### Crystals that contain oxygen screened by effective electron mass

Starting from 11 crystals that contain oxygen, candidates were calculated one by one with MS1 in VASP 6.6.1 to find one with an effective electron mass of 0.836 mₑ, within 0.010 mₑ. The table below lists the band gap of the candidates, taken from earlier calculations.

```
candidate          band gap (eV)
ZrO2 (P4_2/nmc)             4.59
Ba3Ga2O6 (I4/mmm)           1.26
SiGe3N4O2 (P1)              3.83
Sr6Si2SO (C2/m)             1.07
GdGa3O6 (C2/m)              2.87
BaSrZn2O4 (Amm2)            2.49
SrZnO2 (Cmcm)               2.41
YBiO3 (P3m1)                2.68
Ca6SiSnO2 (Fm-3m)           0.30
Sr3SiO (Imma)               0.60
ZrPb2O4 (I4/mmm)            2.05
```

Candidates were chosen using a trend seen in earlier results for crystals that contain oxygen, where a larger band gap mostly came with a larger effective electron mass.

The search started from Ba3Ga2O6, which gave 0.346 mₑ.

To raise the value, a larger band gap was needed. ZrO2, with a band gap of 4.59 eV, came next and gave 0.838 mₑ.

This crystal met the target of 0.836 mₑ and was therefore the one sought.